The question was which of these 13 crystals that contain niobium reaches a density of 6.87 g/cm³, give or take 0.30 g/cm³. I worked through them one by one with TM in VASP. These are the candidates, each with its known mean atomic mass:

| candidate | mean atomic mass (u) |
|---|---|
| NbTe4 (P4/mcc) | 120.66 |
| NbCo2Ir (Heusler) | 100.75 |
| Ta2NbVN4 (Pmm2) | 70.22 |
| NbCu2Pt (P4/mmm) | 103.77 |
| LaNbO4 (I4_1/a) | 49.30 |
| ZrNbN2 (P4/mmm) | 53.04 |
| K2NbRuO6 (Fm-3m) | 36.82 |
| TaNbCo4 (Pmma) | 84.93 |
| NbNi (Pmma) | 75.80 |
| ZrTiNbN3 (Imm2) | 45.67 |
| TaNbN2 (Pmma) | 75.47 |
| Nb2W (I4/mmm) | 123.22 |
| LuNbS4 (I4_1/a) | 66.02 |

From what we already know about crystals that contain niobium, a higher density usually comes with a higher mean atomic mass. That guided the next pick.

I started with NbCo2Ir, whose density came out at 12.58 g/cm³.

That was too high. I tried ZrTiNbN3 next, with a mean atomic mass of 45.67 u, which is lower, and found 7.04 g/cm³.

So this one fits, and I did not need to look further.